Tuning the biaxial strain in the (111) plane to reach a chosen mean nearest-neighbour distance for NaI (rock salt)

We wanted to find the biaxial strain in the (111) plane at which the mean nearest-neighbour distance of NaI (rock salt) came to 3.232 Å, within 0.001 Å, and answered this with AM05 calculations in VASP 6.6.1. Runs could be carried out only at -1, -0.5, 0, +0.5 and +1 %, so the search was restricted to these settings.

The first run, at 0 %, gave 3.245 Å.
Given a value that was too high, and given that stretching a crystal usually moves its atoms apart, the search moved to -0.5 %. The calculation returned 3.239 Å.
From the last two runs, a linear estimate put the target at about -1.08 %. The nearest setting we could use was -1 %. It gave 3.233 Å.
This fell within the tolerance, so the search was complete after three runs.